At which biaxial strain in the (001) plane does the band gap of AlP (zinc blende) reach 1.722 eV, within 0.010 eV? RPBE calculations in SIESTA answer this. The entries for this crystal cover 0, +0.75, +1.5 and +2.25 % and no other settings.

The first run, at +2.25 %, gives 1.512 eV. Because the first run, at the end of the range, gave too low a value, all remaining candidates lie on one side. The next is +0.75 %, with a result of 1.652 eV.

Drawing a straight line through the last two runs puts the target near 0.00 %. The closest available setting is 0 %, which gives 1.728 eV. This is within the tolerance of the target, and the search ends after three runs.